Searching crystals that contain indium for a chosen refractive index

The question here is which of 16 crystals that contain indium has a refractive index of 1.514, within 0.040. The refractive index is calculated one candidate at a time with r2SCAN in the unnamed code. Earlier calculations give the band gap for every candidate, as shown in the following table.

```
candidate             band gap (eV)
Al5In3N8 (Pm)                   2.1
Al5InP6 (Pmm2)                  1.7
In2TeS (Pmn2_1)                 1.5
YAl2InO6 (Cm)                   3.4
AlInP2 (P-4m2)                  1.9
La2AlInO6 (R-3)                 4.9
Sc2GaInO6 (R3)                  4.0
In2Ge2O7 (C2/m)                 2.7
Sc2InN3 (Immm)                  1.5
ScInO3 (Cm)                     3.1
Sc3AlInN5 (Cm)                  1.3
Zn2AlInO5 (P6_3/mmc)            2.1
InF3 (R-3c)                     5.1
ScInN2 (Pmn2_1)                 1.9
YSc2InN4 (R3m)                  1.1
LiInSe2 (I-42d)                 2.1
```

For crystals that contain indium, previous calculations suggest that a larger band gap usually goes together with a smaller value of the refractive index. The search made use of this trend.

Starting with YAl2InO6, the refractive index comes out as 1.923. The result lies above the target, so La2AlInO6 is tried next, as its band gap is larger (4.9 eV). It gives 2.103. With La2AlInO6, the value moved away from the target instead of closer, which shows that the band gap does not decide everything. The search therefore continues. Since the result is above the target, a crystal with a larger band gap is chosen next. This is InF3, whose band gap is 5.1 eV, and it gives 1.492. This is within the tolerance of the target, so this crystal is the one that was looked for.